Here the question was which of 10 sheets that contain hafnium reaches an ionisation energy of 5.80 eV, to within 0.05 eV. The candidates were done one after another with r2SCAN in GPAW. The structures were not relaxed with the same method. That step had been done with PBE+D3(BJ) beforehand.

We already have the band gap of each candidate from previous calculations. They are:

\begin{tabular}{lrr}
\hline
candidate & form & band gap (eV) \\
\hline
Hf3Te2SeS3 & single layer & 0.4 \\
HfTeS & parallel, S over a hollow & 0.2 \\
HfO2 & single layer & 5.4 \\
HfS2 & 4 layers & 1.4 \\
ZrHfS4 & 2 layers & 1.4 \\
Hf2TiS6 & single layer & 0.8 \\
Hf2TiSe6 & single layer & 0.3 \\
HfSnSe4 & single layer & 0.9 \\
HfSe2 & parallel, Se over a deeper Se & 0.7 \\
HfSn3Se8 & single layer & 0.3 \\
\hline
\end{tabular}

Earlier results for sheets that contain hafnium show that those with a larger band gap mostly have a higher ionisation energy. That gives a sensible way to choose which candidate to try.

Starting with Hf2TiSe6, the calculated ionisation energy is 5.57 eV. The value is too low. Going to a larger band gap leads to HfSe2 at 0.7 eV, which gives 5.78 eV. This is close enough to the target of 5.80 eV, so the search ends here, after two runs.